# Finding the biaxial strain in the (0001) plane that gives InN (wurtzite) a chosen minimum optical phonon frequency

The task is to find the biaxial strain in the (0001) plane at which InN (wurtzite) has a minimum optical phonon frequency of 83.28 cm⁻¹. A result within 0.60 cm⁻¹ counts. We use PET-OMat-S+D3(BJ) in UPET 0.3.1. Runs are possible at -2.25, -1.5, -0.75 and 0 %, and at no other setting.

We start at 0 %. The result is 88.81 cm⁻¹. We started at the extreme setting. The value was too high. So we can only move in one direction, and -1.5 % comes next. It gives 78.68 cm⁻¹. Fit a straight line to the last two points. The target falls at roughly -0.82 %. So we run at -0.75 %, the nearest setting. We get 83.47 cm⁻¹. The result lies within the tolerance. The search is over after three runs.